At what strain along a shortest lattice vector under uniaxial stress does the electron affinity of MgSn2O3 (single layer) come to 2.873 eV, within 0.006 eV? Calculations with LDA in VASP answer this. The available settings are limited to 0, +1, +2 and +4 %.

The first calculation is done at +1 %. It comes out at 2.854 eV.

The result falls short of the target, but one point alone gives no direction. A second run at 0 % yields 2.884 eV. Between the neighbouring settings 0 % and +1 %, the results bracket the target of 2.873 eV, but neither lies within the tolerance. So no available setting works here. The nearest is 0 %, giving 2.884 eV, and a straight line between the two results suggests the target would be met at about +0.4 %.